The question is which of 13 zinc-doped crystals has a substitution energy within 0.1 eV of 1.0 eV. PET-OMat-S calculations in UPET 0.3.1 are done for one candidate at a time. The following table gives the distance to the site's neighbours of every candidate. These values come from earlier calculations.

| candidate | crystal structure | defect | mean distance to neighbours (Å) |
|---|---|---|---|
| BaBBiS4 | P-1 | Zn-doped, cell of 42 atoms | 2.222 |
| GaAlAs2 | P3m1 | Zn-doped, cell of 36 atoms | 2.474 |
| Li2TaNbO6 | R3 | Zn-doped, cell of 40 atoms | 2.160 |
| TiTaNbAl9 | Fmm2 | Zn-doped, cell of 36 atoms | 2.827 |
| GaIn2N3 | P3m1 | Zn-doped, cell of 36 atoms | 2.145 |
| In | fcc | Zn-doped, cell of 27 atoms | 3.316 |
| ScAl5N6 | R3 | Zn-doped, cell of 48 atoms | 2.054 |
| CoNiSi4 | P4/mmm | Zn-doped, cell of 24 atoms | 2.466 |
| FeCoB | Fmmm | Zn-doped, cell of 36 atoms | 2.518 |
| Cd2Sn2AsP3 | C2 | Zn-doped, cell of 32 atoms | 2.477 |
| Ni5Te8 | P-3m1 | Zn-doped, cell of 26 atoms | 2.748 |
| Ag3Sn | Pmmn | Zn-doped, cell of 32 atoms | 2.995 |
| HfCo4Ge6 | I-42m | Zn-doped, cell of 33 atoms | 2.435 |

Among zinc-doped crystals, a larger distance to the site's neighbours has mostly gone together with a lower substitution energy in earlier results, and the choice was made accordingly. The first calculation is for Zn-doped TiTaNbAl9 and gives 0.4 eV. The value is under the target. Next is Zn-doped Ni5Te8, whose distance to the site's neighbours is smaller, at 2.748 Å. The result is 0.6 eV. A straight line through the last two results puts the target at a distance to the site's neighbours of about 2.590 Å. Of the candidates left, Zn-doped FeCoB comes nearest, with 2.518 Å, and it gives 1.1 eV. This crystal is therefore the one that was looked for.